Which of 13 crystals that contain nitrogen has a density of 14.97 g/cm³, within 0.30 g/cm³? We calculate the density one candidate at a time with PBEsol in VASP.

For every candidate, the mean atomic mass is already known and listed here.

| candidate | structure | mean atomic mass (u) |
|---|---|---|
| SrCdNF | R3m | 58 |
| ZrHf2C2N | P-3m1 | 81 |
| Y2InN3 | Immm | 56 |
| W5MoN6 | P-6m2 | 92 |
| Ni4N | Pm-3m | 50 |
| Hf3Sn3N8 | Imm2 | 72 |
| YScInN3 | Cmmm | 48 |
| Ta2CrN3 | P-62m | 76 |
| In3TlN4 | P3m1 | 76 |
| Y6ScGaN8 | P2/m | 48 |
| Al3GaP2N2 | Pm | 30 |
| CuCSN | P6_3mc | 30 |
| HfV2N3 | P-3m1 | 54 |

In earlier results for crystals that contain nitrogen, mean atomic mass and density mostly rise together: a higher mean atomic mass tends to mean a higher density.

First up is ZrHf2C2N. Its density is 11.09 g/cm³.

That is too low, so the next candidate should have a higher mean atomic mass: W5MoN6, with 92 u. It gives 15.09 g/cm³.

That matches the target of 14.97 g/cm³, so this is the crystal we were looking for, found after two runs.